### Searching elemental crystals for a target elastic constant C44

The question here is which of 11 elemental crystals has an elastic constant C44 of 36.23 GPa, within 6.00 GPa. We calculate the elastic constant C44 for one candidate at a time, using PW91 in SIESTA. The table below gives the volume per atom for each candidate, taken from earlier calculations.

```
candidate  structure  volume per atom (Å³)
Nb               bcc                 18.14
Ir               fcc                 14.56
Mn               bcc                 10.95
In               bcc                 28.24
Ag               fcc                 18.07
Ni               fcc                 10.77
Ti               fcc                 17.38
Ti            P6/mmm                 17.16
Zr            P6/mmm                 23.05
Li               bcc                 19.91
Ag               bcc                 18.05
```

In elemental crystals, as earlier results show, the elastic constant C44 mostly decreases as the volume per atom becomes larger. This served as our guide in the search. For In, the first candidate, the calculated elastic constant C44 is 6.20 GPa. To bring the value up, we take Zr, which has a smaller volume per atom (23.05 Å³). This gives 33.99 GPa. This is within the tolerance of the target value, so this crystal is the one we wanted and no further candidates need to be checked.